The target is a mean nearest-neighbour distance of 2.5713 Å ± 0.0010 Å for MnFeNiPt (Pmmm). The required pressure is found from PBEsol runs in GPAW 26.7.0. The accessible settings are restricted to 0, 1.5, 3 and 4.5 GPa.

The first run, at 0 GPa, gives 2.5842 Å.

The value is too high. Since pressure usually brings the atoms closer together, the next setting is 3 GPa, which gives 2.5706 Å. This is within tolerance, and the search ends.